## Tuning the band gap of SiO2 (rutile) by varying the biaxial strain in the (001) plane

This section finds the biaxial strain in the (001) plane that gives SiO2 (rutile) a band gap of 5.040 eV, within 0.020 eV. All runs used PBEsol as implemented in Quantum ESPRESSO. Only 0, +0.75, +1.5 and +2.25 % are available as settings for the runs.

The run at +1.5 % gives 5.140 eV. The value exceeds the target. A second run at 0 % gives 5.372 eV.

From a straight line through the last two results, the target lies at about +2.15 %. At +2.25 %, the closest setting, the value is 5.036 eV. This meets the target within the tolerance. The search required three runs.